The question addressed here was at which strain along [100] under uniaxial stress the density of CoNi2Cu3Sn2 (Pm) would equal 9.611 g/cm³ to within 0.009 g/cm³. It was answered with r2SCAN calculations in VASP 6.6.1. The grid of settings comprised -3, -1.5, 0, +1.5 and +3 % only.

The search began at −3 %, where the value was 9.645 g/cm³.

The result was too high. It is known that stretching a crystal usually lowers its density. The search therefore moved to −1.5 %, and this run gave 9.609 g/cm³.

The value was within the tolerance, and the search was complete after two runs.